You wanted to know which of the 11 films that contain strontium has a surface energy of 0.830 J/m², within 0.010 J/m². Since the surface energy has to be calculated for one candidate at a time, I ran them one after another with PET-OMAD-S in UPET 0.3.1. The following table gives the mean nearest-neighbour distance of all the candidates, as found in earlier calculations.

\begin{tabular}{lrrr}
\hline
candidate & crystal structure & film & mean nearest-neighbour distance (Å) \\
\hline
SrAl2InSb(11-20) & P3m1 & 4.5 Å & 2.8360 \\
Sr2Cu6P5(101) & I4/mmm & 4.1 Å & 2.3477 \\
SrCaO4(100) & I422 & 7.3 Å & 1.8137 \\
SrCaSi(100) & Pnma & 8.1 Å & 3.0891 \\
SrTe(110) & rock salt & 9.4 Å & 3.1993 \\
SrAl2Ga2(010) & Imm2 & 8.9 Å & 2.7296 \\
SrCl2(010) & Pnnm & 16.6 Å & 2.8366 \\
SrCaF4(11-20) & R-3m & 7.9 Å & 2.3130 \\
SrCaZn4P4(010) & C2/m & 6.0 Å & 2.4764 \\
SrSi2(001) & P4\_332 & 6.5 Å & 2.6324 \\
SrIn3(0001) & P6\_3/mmc & 5.0 Å & 3.1991 \\
\hline
\end{tabular}

Earlier results for films that contain strontium show that those with a larger mean nearest-neighbour distance mostly have a lower surface energy, and I used this to guide the choice. For SrAl2InSb(11-20), the first one I calculated, the result was 0.532 J/m². To bring the value up, the next candidate needed a smaller mean nearest-neighbour distance, so I took Sr2Cu6P5(101) (2.3477 Å), which gave 0.876 J/m². From a straight line through the last two results I estimated a mean nearest-neighbour distance of about 2.4130 Å, and SrCaZn4P4(010), at 2.4764 Å, was the closest one still untried. Its result was 0.824 J/m². This is therefore the crystal the search was meant to find, reached after three runs.